The aim is to find the biaxial strain in the (100) plane that brings the volume per atom of BaSrZr2O6 (Amm2) to 14.07 Å³, with a tolerance of 0.06 Å³. Runs were done with PBEsol in VASP. It should be kept in mind that calculations are possible at -3, -1.5, 0, +1.5 and +3 % and at no other settings.

The first run, at 0 %, gives 14.39 Å³. The value so far is too high. Since stretching a crystal usually gives it more volume, the next run uses -1.5 %, which gives 14.07 Å³. The result is close enough to the target of 14.07 Å³, and two runs were needed in total.